The question is at which thickness of a hydrogen-capped film with (110) faces the ionisation energy of SiC (zinc blende) reaches 5.16 eV, within 0.01 eV. I answered it with PBEsol calculations in Quantum ESPRESSO. Any run would have to use one of 4.6, 6.2, 7.7 and 9.2 Å.

At 4.6 Å, the first result is 5.24 eV.

Since the first run already used a setting at the end of the range, there was nowhere to go but back. Its value had been too high. I moved to 6.2 Å. That run gives 5.16 eV. That is within the tolerance, so the search stops here.